We search 12 crystals of space group P3m1 that contain nitrogen for one with a mean nearest-neighbour distance of 2.21 Å. A deviation of up to 0.02 Å is accepted. Each candidate is calculated in turn with PBEsol in VASP.

The table below lists the mean atomic mass of each candidate. These values are already known.

<table>
<tr><th>candidate</th><th>mean atomic mass (u)</th></tr>
<tr><td>TaWMoN3</td><td>84</td></tr>
<tr><td>B3As2N</td><td>33</td></tr>
<tr><td>Al6As3P2N</td><td>39</td></tr>
<tr><td>In8Sb3As4N</td><td>100</td></tr>
<tr><td>Ga3In3As2N4</td><td>63</td></tr>
<tr><td>AlGa7N8</td><td>39</td></tr>
<tr><td>HfMoCN</td><td>75</td></tr>
<tr><td>Zr2TiMoN4</td><td>48</td></tr>
<tr><td>In6As3P2N</td><td>82</td></tr>
<tr><td>Lu2AsN</td><td>110</td></tr>
<tr><td>Al3Ga3PN5</td><td>33</td></tr>
<tr><td>Ga6As3P2N</td><td>60</td></tr>
</table>

Within crystals of space group P3m1 that contain nitrogen, crystals with a higher mean atomic mass mostly show a larger mean nearest-neighbour distance. This comes from earlier results. It guides which candidate we try.

First, B3As2N is calculated. Its mean nearest-neighbour distance is 1.83 Å.

The value is too low. We therefore choose a crystal with a higher mean atomic mass. That crystal is HfMoCN, with 75 u. It gives 2.20 Å.

This value is close enough to 2.21 Å. The search is complete after two runs.